We want a crystal among 12 crystals of the WC type whose maximum zone-centre phonon frequency without LO shift is 477.0 cm⁻¹ to within 10.0 cm⁻¹. Each candidate is calculated separately with optB88-vdW in CP2K 2026.2.

Each candidate's volume per atom is already available from earlier calculations, as shown here.

```
candidate  volume per atom (Å³)
ZrS                       18.13
TaN                       10.85
MoN                       10.32
TiS                       15.05
NbAs                      18.08
TaAs                      17.80
HfS                       17.27
AlCu                      13.98
NbN                       11.09
NbC                       11.80
NbP                       16.31
VN                         8.66
```

The choice follows a trend from earlier results for crystals of the WC type: where the volume per atom is larger, the maximum zone-centre phonon frequency without LO shift is mostly lower.

The first candidate is NbN, with a maximum zone-centre phonon frequency without LO shift of 507.9 cm⁻¹. The result lies above the target. A crystal with a larger volume per atom comes next, NbC (11.80 Å³), and gives 474.8 cm⁻¹. With this result, the crystal fits the target of 477.0 cm⁻¹, and no further candidates are needed. The search took two runs.